# Target band gap in crystals of space group R-3c: candidate search

The question is which of 15 crystals of space group R-3c reaches a band gap of 4.89 eV within 0.20 eV. Calculations with SCAN in VASP 6.6.1 address one candidate at a time. The crystal structures were relaxed beforehand with r2SCAN. For each candidate the mean atomic mass is known in advance:

```
candidate	mean atomic mass (u)
CdCO3	34.48
MgCO3	16.86
CaCO3	20.02
Al	26.98
ScBO3	20.75
NiBiO3	63.13
GaInO3	46.51
AlInO3	37.96
NiCO3	23.74
GaBO3	25.71
LaGaO3	51.33
CdGeO3	46.61
CrBO3	22.16
SrCO3	29.53
MnCO3	22.99
```

Guide for the choice: in earlier results on crystals of space group R-3c, those with a higher mean atomic mass mostly had a smaller band gap.

First candidate: LaGaO3. Its band gap is 4.28 eV. That is too low. Next comes a crystal with a lower mean atomic mass: CdGeO3, at 46.61 u. It gives 1.66 eV. The value for CdGeO3 departs from the target, against expectation from mean atomic mass. Other factors matter. The search continues. Since the value is too low, we move to a crystal with a lower mean atomic mass, namely MnCO3 at 22.99 u. Its result is 3.39 eV. The value is too low. CaCO3, with a lower mean atomic mass of 20.02 u, comes next and gives 5.71 eV. Linear estimate: target at mean atomic mass ≈ 21.07 u. The closest remaining candidate, ScBO3 at 20.75 u, gives 4.85 eV. This crystal matches the target of 4.89 eV. The search ends after five runs.